MoSiC2 (P-4m2): steering its Fermi velocity with the biaxial strain in the (001) plane

Calculations with PBE in ABINIT 10.8.3 are used to find the biaxial strain in the (001) plane at which the Fermi velocity of MoSiC2 (P-4m2) comes to 3.789 ×10⁵ m/s, within 0.006 ×10⁵ m/s. The available runs cover 0, +1, +2 and +3 % and nothing in between.

A first run at +2 % returns 3.870 ×10⁵ m/s.

To see which way the value moves after a first result that is too high, we add a run at +3 % and obtain 3.903 ×10⁵ m/s.

A straight line through the last two runs reaches the target at about −0.5 %. The nearest available setting is 0 %, which gives 3.792 ×10⁵ m/s.

The value meets the target of 3.789 ×10⁵ m/s within the tolerance. The search is complete after three runs.